Tuning the mean nearest-neighbour distance of BP (zinc blende) through the thickness of a film with (110) faces

To find out at which thickness of a film with (110) faces the mean nearest-neighbour distance of BP (zinc blende) equals 1.9288 Å to within 0.0010 Å, a series of PBE calculations was run in Quantum ESPRESSO. Only the settings 6.4, 8, 9.6 and 11.3 Å were available for the runs.

I started with a run at 9.6 Å, which gives 1.9327 Å. Because the value is too high and the direction is not yet known, the next run was made at 6.4 Å, and it gives 1.9154 Å.

With the target between the results for 6.4 Å and 9.6 Å, the setting 8 Å, which lies between these two, was tried next and gives 1.9285 Å. This value is sufficiently close to the target, and so no further runs were needed.